Among 13 crystals that contain silicon, I want one whose formation energy is −2.33 eV/atom, within 0.10 eV/atom. I run PBE+U in VASP, one candidate after another.

The volume per atom of every candidate is already known from earlier calculations. I list them here.

```
candidate    structure  volume per atom (Å³)
VCuSiO4           Cmcm                 10.59
Gd3Si3Ge2        P-62c                 21.10
EuSi2Ge4          Cmcm                 21.59
Eu2Zn3Si        Pmc2_1                 22.35
MnCu2SiO4           Pc                 12.80
Nd3GdFe3Si8       Pmm2                 18.12
Li2Gd2Si3         Cmcm                 18.85
Gd3Pd2SiAs2       Cmcm                 21.09
Ca3MnSi2O8        C2/c                 12.66
La2Mn2SiO7    P2_12_12                 14.79
Gd3Si2ClO8        C2/c                 13.65
NdEuSi9           Pmmn                 19.46
CrCu2SiO5       P4/nmm                 10.74
```

Previous results for crystals that contain silicon link volume per atom and formation energy. Those with a larger volume per atom mostly have a higher formation energy, and I choose on that basis. I start with MnCu2SiO4. Its formation energy comes out at −1.85 eV/atom. Too high. Moving to a smaller volume per atom, the next choice is VCuSiO4 (10.59 Å³), which yields −2.33 eV/atom. That matches −2.33 eV/atom, so the search ends here.